For 13 crystals that contain antimony, the question is which one has a transverse speed of sound of 1.714 km/s within 0.070 km/s. Runs use MACE-MPA-0+D3(BJ) with MACE, one crystal at a time. The mean atomic mass is already known for each candidate:

| candidate | mean atomic mass (u) |
|---|---|
| AuSbO4 (C2/c) | 63.79 |
| In6SbAs4P (Cm) | 95.11 |
| Al6SbAs2P3 (Cm) | 43.87 |
| AlGa3In2Sb6 (Cm) | 99.70 |
| Sb4Te3S3 (P2_1/m) | 96.60 |
| Na2Sb2TeSe3 (Pm) | 81.75 |
| AlSb (zinc blende) | 74.37 |
| GeSb2O5 (Cmc2_1) | 49.52 |
| Sb4Te4SeS (P2/m) | 110.85 |
| AlGaInSb3 (P3m1) | 96.13 |
| TaSbO5 (Amm2) | 54.67 |
| Ti4Co4SbAs3 (P-43m) | 64.48 |
| AlGa5Sb6 (C222) | 92.18 |

Within crystals that contain antimony, earlier data link a higher mean atomic mass with a lower transverse speed of sound in most cases. This guides the choice, and the rule is not applied beyond crystals that contain antimony.

The search begins with AlGaInSb3, whose transverse speed of sound comes out at 2.054 km/s. The next candidate, AlGa3In2Sb6, has a higher mean atomic mass of 99.70 u and gives 2.074 km/s. Contrary to the rule of thumb, AlGa3In2Sb6 moves the result away from the target, which shows that the mean atomic mass is not the only factor. The search continues. The next candidate, Sb4Te4SeS, has a higher mean atomic mass of 110.85 u and gives 1.686 km/s. This crystal is the one that was looked for. No further candidates are checked.